**Which of the crystals that contain iron has the required density**

We seek, among 10 crystals that contain iron, a crystal whose density is 8.640 g/cm³ to within 0.100 g/cm³. Each candidate is calculated in turn using SevenNet-0 in SevenNet 0.13.0.

The table lists the known mean atomic mass of every candidate.

```
candidate           mean atomic mass (u)
Li2VFeS4 (C2/m)                     31.1
Sr2TaFeO6 (P4/mmm)                  50.8
FeMo3N4 (P2/m)                      50.0
MnFeNi (P3m1)                       56.5
FeNiB2 (Pmn2_1)                     34.0
Fe3Ni2Pt (Cmmm)                     80.0
MgFePbH6 (F-43m)                    32.6
FeRh (CsCl type)                    79.4
FeAsI (Pmn2_1)                      85.9
FeCo3 (Cu3Au type)                  58.2
```

The choice is guided by a trend seen in earlier results for crystals that contain iron: a higher mean atomic mass mostly comes with a higher density. A first calculation, for Li2VFeS4, yields a density of 3.454 g/cm³. This is too low, so a crystal with a higher mean atomic mass is tried next: FeRh, whose mean atomic mass is 79.4 u. It gives 9.630 g/cm³. The result exceeds the target. We therefore choose FeCo3, whose mean atomic mass is lower (58.2 u), and obtain 8.625 g/cm³. The search therefore ends with this crystal.